**A search among crystals of space group Cm for a chosen longitudinal speed of sound**

The question was which of 12 crystals of space group Cm has a longitudinal speed of sound of 6.96 km/s, within 0.10 km/s. The longitudinal speed of sound had to be calculated with PET-OMat-S in UPET for one candidate at a time.

The table below lists the mean atomic mass of each candidate, which was known beforehand:

| candidate | mean atomic mass (u) |
|---|---|
| Ni3CuSn2Bi | 98.00 |
| YScInN3 | 48.45 |
| Ga5BiSb4 | 104.46 |
| GePb6C | 165.98 |
| AlGa2SbAs2 | 73.01 |
| Al3Ga3Bi2N4 | 63.68 |
| Nb2AsP | 72.93 |
| Al2InB3Sb3As3 | 65.94 |
| TiVSiGe | 49.88 |
| W5Mo3N8 | 82.44 |
| HfTaSi3Ge | 86.05 |
| Si6Ge3Sn2C | 52.99 |

Earlier results for crystals of space group Cm show that those with a higher mean atomic mass mostly have a lower longitudinal speed of sound. I used this to guide the choice of candidates.

Starting with Ga5BiSb4, I obtained a longitudinal speed of sound of 3.68 km/s. As the value was too low, I moved to TiVSiGe, whose mean atomic mass of 49.88 u is lower. It gave 6.20 km/s. To bring the value up, the next crystal needed a lower mean atomic mass. I took YScInN3, with 48.45 u, and the result was 6.94 km/s. This is the crystal sought. The search took three runs in total.